Calculations with PBEsol in GPAW 26.7.0 are used to determine the biaxial strain in the (111) plane at which Ni3Pt (Cu3Au type) attains a magnetocrystalline anisotropy per volume of 2.01 MJ/m³, to within 0.10 MJ/m³. Runs are possible at no settings other than -1, 0, +1 and +2 %, so the question can be answered only to within the spacing of this set.

Starting at 0 %, one obtains 0.00 MJ/m³. As the result is too low and one run is not enough to tell the direction, we try -1 % next, which gives -0.64 MJ/m³. This moved away from the target, so we turn to the other side and try +1 %, which gives 0.89 MJ/m³. A straight line through the last two runs reaches the target at about +2.5 %. The nearest available setting is +2 %, which gives 2.04 MJ/m³. This lies within the tolerance, and the search ends here.